The question for Ge2CO2 (I-4m2) is at which number of layers its band gap reaches 2.056 eV, within 0.010 eV. I am answering it with r2SCAN+D3(BJ) calculations in VASP 6.6.1. My runs are restricted to 1, 2, 3 and 5 layers.

At 1 layer I get 2.239 eV. Since the first value, taken at one end of the available settings, was too high, the remaining candidates all lie on a single side. Next comes 3 layers, and it gives 2.062 eV. With that, the target of 2.056 eV is met within the tolerance, after two runs in total.